## Which of the films with (11-20) faces reaches the wanted electron affinity

Target: an electron affinity of 2.941 eV ± 0.080 eV, among 12 films with (11-20) faces. Each electron affinity is calculated individually with PBE+D4 in CP2K.

Earlier calculations give the following values of band gap for the candidates.

\begin{tabular}{lrrr}
\hline
candidate & crystal structure & film & band gap (eV) \\
\hline
AlGaInAs3(11-20) & P3m1 & 4.1 Å & 1.7 \\
ZnCdTe2(11-20) & P3m1 & 4.5 Å & 2.6 \\
Li2In2S3O(11-20) & – & 8 Å, O at the surface & 2.3 \\
Li2In2TeS3(11-20) & – & 8 Å, Te at the surface & 1.8 \\
CaCdF4(11-20) & R-3m & 5.7 Å & 3.6 \\
BP(11-20) & wurtzite & 11.2 Å & 1.0 \\
Li2In2SeS3(11-20) & – & 8 Å, Se at the surface & 2.2 \\
Li4SeS(11-20) & R-3m & 6.2 Å & 2.9 \\
MgO(11-20) & P6\_3/mmc & 5.2 Å & 2.9 \\
GaInSbN(11-20) & P3m1 & 7.8 Å & 0.2 \\
B2SbAs(11-20) & R3m & 7.0 Å & 0.4 \\
KBrO3(11-20) & R3m & 5.9 Å & 4.2 \\
\hline
\end{tabular}

Previous results for films with (11-20) faces show band gap and electron affinity moving in opposite directions in most cases, with a larger band gap usually paired with a smaller electron affinity. This guides the selection.

First, MgO(11-20) is calculated, giving an electron affinity of 2.280 eV. That is too low, so a crystal with a smaller band gap comes next: AlGaInAs3(11-20), with a band gap of 1.7 eV. It gives 3.655 eV. Joining the last two results by a straight line gives a band gap of about 2.3 eV. Li2In2S3O(11-20), with 2.3 eV, is nearest among those left and yields 3.513 eV. Since the value is too high, we choose ZnCdTe2(11-20), whose band gap is larger at 2.6 eV. The result is 2.970 eV. With this result, the sought crystal is found and the search is complete.